### Worked example: choosing from films that contain fluorine by electron affinity

Here we search 11 films that contain fluorine for an electron affinity of 1.42 eV, allowing 0.10 eV either way. Every calculation is a PBEsol run in GPAW, made for one candidate before moving on.

The table below gives the band gap of each candidate, taken from earlier calculations.

<table>
<tr><th>candidate</th><th>crystal structure</th><th>film</th><th>band gap (eV)</th></tr>
<tr><td>Cs2SnF6(11-20)</td><td>P-3m1</td><td>9.4 Å</td><td>5.2</td></tr>
<tr><td>Sr4Ca6S5F10(11-20)</td><td>–</td><td>10 Å, Sr at the surface</td><td>2.8</td></tr>
<tr><td>CsRbSnF6(11-20)</td><td>P3m1</td><td>6.2 Å</td><td>5.4</td></tr>
<tr><td>KF(110)</td><td>rock salt</td><td>11.3 Å</td><td>4.8</td></tr>
<tr><td>Rb2NiF6(110)</td><td>Fm-3m</td><td>8.9 Å</td><td>1.4</td></tr>
<tr><td>CaHfO2F2(11-20)</td><td>R3m</td><td>7.4 Å</td><td>4.2</td></tr>
<tr><td>CdF2(110)</td><td>fluorite</td><td>3.8 Å</td><td>3.2</td></tr>
<tr><td>Ca2ClF3(010)</td><td>–</td><td>7 Å, Cl at the surface</td><td>6.0</td></tr>
<tr><td>SrAgSF(100)</td><td>P4/nmm</td><td>4.0 Å</td><td>1.2</td></tr>
<tr><td>AgHF2(11-20)</td><td>R-3m</td><td>9.2 Å</td><td>1.7</td></tr>
<tr><td>RbSO2F(001)</td><td>P2_1/m</td><td>13.6 Å</td><td>4.0</td></tr>
</table>

Previous results for films that contain fluorine suggest that a larger band gap generally accompanies a smaller electron affinity. The choice of candidate is guided by this. The first candidate is RbSO2F(001), whose electron affinity comes out at 2.25 eV. Too high, so a larger band gap is wanted. We take KF(110) (4.8 eV), which yields 0.83 eV. Drawing a straight line through the two most recent results, we expect the target near a band gap of 4.5 eV. The closest remaining candidate is CaHfO2F2(11-20), at 4.2 eV, which yields 1.48 eV. This crystal is therefore the one we wanted, found after three runs.